Using HSEsol in VASP 6.6.1, the band gap is calculated for candidates from 12 crystals of space group Pmn2_1 in turn until one lies within 0.1 eV of 3.6 eV. The calculations use geometries relaxed earlier with PBE. The mean atomic mass is already known for every candidate and is listed below.

| candidate | mean atomic mass (u) |
|---|---|
| InAlN2 | 42.45 |
| ZrTiO4 | 33.85 |
| In2TeS | 97.32 |
| GeSnO4 | 42.56 |
| MgZn3O4 | 35.56 |
| MgMnTe2 | 83.61 |
| FeTeSe | 87.47 |
| WSnO5 | 54.65 |
| MgZnTe2 | 86.22 |
| LiAgF2 | 38.20 |
| HfTiO4 | 48.39 |
| Li3BiO4 | 36.72 |

The candidates are crystals of space group Pmn2_1. For such crystals of space group Pmn2_1, earlier results link a higher mean atomic mass with a smaller band gap in most cases. The choice relies on this link.

The first candidate is Li3BiO4, with a band gap of 2.8 eV. The result is too low, so the next candidate has a lower mean atomic mass: ZrTiO4, at 33.85 u. It gives 3.6 eV. This crystal is the one that was looked for, and the search ends here.